For Ni3Ag3Sn2 (Pmm2), the strain along [001] under uniaxial stress is to be found at which the density equals 9.516 g/cm³ within 0.004 g/cm³. To this end, a series of calculations is performed in MACE with MACE-MPA-0. Runs were possible at -1.6, -0.8, 0, +0.8 and +1.6 % only, and the discussion below is confined to these settings.

A first run is made at 0 %, yielding 9.496 g/cm³. At -1.6 %, the calculation gives 9.538 g/cm³. This setting was selected because the preceding value was too low and because stretching a crystal usually lowers its density.

The straight line defined by the last two results crosses the target at roughly -0.76 %. The run at -0.8 %, the nearest setting, gives 9.518 g/cm³. This lies within the tolerance, and the search therefore ends after three runs.